## Targeting a given Debye temperature within crystals that contain zinc

Calculations with LDA in SIESTA were performed for one candidate at a time, to identify which of 11 crystals that contain zinc has a Debye temperature of 229 K within 10 K. The table below lists the mean nearest-neighbour distance of each candidate as known from earlier calculations.

| candidate | structure | mean nearest-neighbour distance (Å) |
|---|---|---|
| ZnCdHgTe3 | P3m1 | 2.68 |
| Zn6TeS5 | P31m | 2.33 |
| Zn3CdO4 | Pm-3m | 2.18 |
| ZnSe | wurtzite | 2.44 |
| ZnCdHgS3 | P3m1 | 2.39 |
| ZnCdO2 | P-4m2 | 2.01 |
| ZnCdHgSe3 | P3m1 | 2.51 |
| ZnTlF3 | cubic perovskite | 2.19 |
| ZnAlCdAgS4 | I-4 | 2.32 |
| ZnIr | CsCl type | 2.57 |
| ZnCdO2 | P4/mmm | 2.23 |

For crystals that contain zinc, earlier results indicate that the Debye temperature tends to be lower when the mean nearest-neighbour distance is larger. This was used to select the next candidate.

1. First, Zn6TeS5 was calculated. The result is 315 K.
2. The result is too high. The next candidate, ZnCdHgSe3, has a larger mean nearest-neighbour distance (2.51 Å) and gives 164 K.
3. A straight line through the last two results puts the target at a mean nearest-neighbour distance of about 2.43 Å. Of the remaining candidates, ZnSe (2.44 Å) comes nearest and gives 256 K.

The search was stopped after three runs. According to the results so far and the rule used to select candidates, the sought crystal should have a mean nearest-neighbour distance in the range 2.44 Å to 2.51 Å. No untried candidate lies in this range, and the closest value obtained was 256 K, for ZnSe.